The aim here is to find the share of Ca replaced by Li at which Ca (fcc) has a density of states near the Fermi level of 0.896 states/eV per atom, give or take 0.030 states/eV per atom, using calculations with PBEsol in SIESTA. The choice is limited, as the calculations can be carried out only at 0, 25, 50, 75 and 100 %.

A first calculation at 75 % comes out at 0.748 states/eV per atom.
Too low, then. Since one result says nothing about the direction of change, a further run follows at 50 %, producing 0.891 states/eV per atom.
Close enough to the target of 0.896 states/eV per atom, that result ends the search.